## Matching a wanted maximum zone-centre phonon frequency without LO shift within crystals of space group P-3m1 that contain selenium

The goal is a crystal with a maximum zone-centre phonon frequency without LO shift of 151.64 cm⁻¹. A deviation of up to 6.00 cm⁻¹ is accepted. There are 12 crystals of space group P-3m1 that contain selenium to choose from. We calculate them one by one with PBE in the unnamed code. For each candidate, the bulk modulus is known from earlier work. The table collects these results.

```
candidate   bulk modulus (GPa)
Cd2SnSe3                    56
SnPb2Te2Se                  42
SnPb2Se3                    47
Cd2PbSe2S                   58
CdPb2Te2Se                  44
Mg2SnSe3                    56
Mg2PbSe2S                   58
ScGaAu2Se4                  51
ZnPb2Te2Se                  45
MgPb2Te2Se                  44
Zn2PbSe2S                   64
Hg2PbSe2S                   55
```

In earlier results for crystals of space group P-3m1 that contain selenium, the bulk modulus and the maximum zone-centre phonon frequency without LO shift mostly rise together. A higher bulk modulus thus points to a higher maximum zone-centre phonon frequency without LO shift. This guides the choice.

We start with CdPb2Te2Se. The calculated maximum zone-centre phonon frequency without LO shift is 128.76 cm⁻¹. This is too low. So a crystal with a higher bulk modulus is next: SnPb2Se3, with a bulk modulus of 47 GPa. It gives 147.08 cm⁻¹. The crystal matches the target within the tolerance. The search ends.